Zn5TeSe4 (I-4m2): finding the shear strain between [110] and [001] that gives the wanted minimum direct gap

At which shear strain between [110] and [001] does the minimum direct gap of Zn5TeSe4 (I-4m2) reach 0.90 eV, within 0.01 eV? I answered this with PBEsol calculations in VASP 6.6.1. I have 0, +1.5, +3 and +4.5 % to choose from when setting up runs, and nothing in between.

I started at 0 %, which gives 0.99 eV. Since the starting setting was already an extreme one and the result was too high, I could only move in one direction. The next run, with +1.5 %, gives 0.98 eV.

Still short of the target in the same direction. At +4.5 % the result is 0.90 eV. This meets the target of 0.90 eV within the tolerance, and I stopped after three runs.

For reference, I have collected all of these runs below in the order I ran them.

| strain (%) | minimum direct gap (eV) |
|---|---|
| 0 | 0.99 |
| 1.5 | 0.98 |
| 4.5 | 0.90 |